Among 10 films with (11-20) faces, we search for one with an electron affinity of 3.23 eV within 0.06 eV. Candidates are computed one by one using PW91 in SIESTA 5.4.2. The table below lists the band gap of each candidate, known from earlier calculations.

| candidate | crystal structure | film | band gap (eV) |
|---|---|---|---|
| Ga5In3Bi2N10(11-20) | – | 8 Å, Bi at the surface | 1.5 |
| Si(11-20) | P6_3/mmc | 9.5 Å, H-capped | 1.4 |
| Mg2TeSe(11-20) | – | 9 Å, Se at the surface | 2.7 |
| Rb2SnF6(11-20) | P-3m1 | 9.3 Å | 4.4 |
| CdHgTeSe(11-20) | R3m | 4.6 Å | 1.8 |
| In2PN(11-20) | P3m1 | 3.9 Å | 1.6 |
| Mg2TeS(11-20) | – | 9 Å, S at the surface | 2.8 |
| Al2Ga5In3N10(11-20) | – | 8 Å, Al at the surface | 1.1 |
| Cd2SeS(11-20) | R-3m | 8.0 Å | 0.3 |
| GaInN2(11-20) | – | 8 Å, In at the surface | 0.8 |

Among films with (11-20) faces, a larger band gap has mostly gone with a smaller electron affinity in earlier results. The choice of candidates follows this trend.

1. For Si(11-20), the first candidate, the calculated electron affinity is 3.47 eV.
2. Since the value is too high, CdHgTeSe(11-20) is tried next, having a larger band gap of 1.8 eV. It yields 3.58 eV.
3. With CdHgTeSe(11-20), the rule of thumb based on band gap fails, and the result moves away from the target. The search continues. A larger band gap is needed, and Mg2TeSe(11-20) (2.7 eV) is calculated next, returning 3.32 eV.
4. Following a straight line through the last two results points to a band gap of roughly 3.0 eV. The nearest candidate, Mg2TeS(11-20) with 2.8 eV, gives 3.22 eV.

The result matches the target of 3.23 eV, so this crystal is the one sought.